**Search over biaxial strain in the (110) plane for a wanted density of PbTiO3 (P4mm)**

Which biaxial strain in the (110) plane gives PbTiO3 (P4mm) a density of 8.015 g/cm³ within 0.020 g/cm³? Runs with r2SCAN in the unnamed code answer this. Calculations can be run at -3.6, -2.4, -1.2 and 0 % and at no other settings.

The first run, at 0 %, gives 7.600 g/cm³. Current value: too low. Because stretching a crystal usually lowers its density, the search moves to -2.4 % and obtains 7.882 g/cm³.

The last two runs, joined by a straight line, put the target near -3.5 %. At -3.6 %, the closest setting available: 8.024 g/cm³. That matches 8.015 g/cm³ within tolerance, and the search stops here, after three runs.